Among 14 films with (001) faces that contain sulfur, one is wanted with a work function of 2.9 eV, give or take 0.1 eV. The work function comes from PBEsol calculations in GPAW, run for one candidate at a time.

The mean nearest-neighbour distance of each candidate comes from earlier calculations and is collected in the following table.

```
candidate       crystal structure                    film  mean nearest-neighbour distance (Å)
NiSeS(001)                 P2_1/c                  11.4 Å                               2.2711
PdPtSe2S2(001)             P2_1/c                   8.4 Å                               2.2776
NbS2(001)                  rutile                   4.9 Å                               2.3619
Ti2FeS4(001)                 C2/m                  15.2 Å                               2.2795
MnS2(001)                   Fd-3m                   7.0 Å                               2.2334
Y2ScS3(001)                     –   8 Å, Y at the surface                               2.5638
LaS(001)                rock salt                   5.8 Å                               2.8764
PdSeS(001)                 P2_1/c                  11.4 Å                               2.2722
YS(001)                 rock salt                  10.9 Å                               2.6921
NiS2(001)                    Pa-3                   8.3 Å                               2.1576
CuS2(001)                    Pa-3                   8.6 Å                               2.1511
ZrHfS2O2(001)                   –   7 Å, S at the surface                               2.1706
Re2Te3S(001)                    –  13 Å, S at the surface                               2.5033
ScS(001)                        –  8 Å, Sc at the surface                               2.4910
```

For films with (001) faces that contain sulfur, earlier results point to a simple pattern: the mean nearest-neighbour distance and the work function tend to move in opposite directions. A larger mean nearest-neighbour distance mostly means a smaller work function, and the choice follows from that.

First up is PdPtSe2S2(001), with a result of 5.1 eV.

That is above the target. Next comes YS(001), with a larger mean nearest-neighbour distance of 2.6921 Å, and it gives 2.5 eV.

A linear estimate from the last two results points to a mean nearest-neighbour distance of about 2.6283 Å. Y2ScS3(001), at 2.5638 Å, is the nearest of those left, and its result is 2.5 eV.

Too low. Moving to a smaller mean nearest-neighbour distance, the next choice is ScS(001) (2.4910 Å), which yields 2.9 eV.

The result falls within the tolerance, so this crystal is the answer and no more candidates need checking.